The question is which share of In replaced by Al gives GaIn4As2P3 (Cm) a mean nearest-neighbour distance of 2.46 Å, with a tolerance of 0.01 Å. MACE-MPA-0 calculations in MACE settle it. Runs are restricted to 0, 25, 50, 75 and 100 %, and the search is confined to these settings.

A first run at 25 % yields 2.51 Å. That lies above the target. To find the direction, a second run is made at 0 %, and it gives 2.57 Å.

Drawing a straight line through the last two results puts the target near 46 %. The run at 50 %, the nearest setting, gives 2.46 Å. Since the result is within the tolerance, the search ends.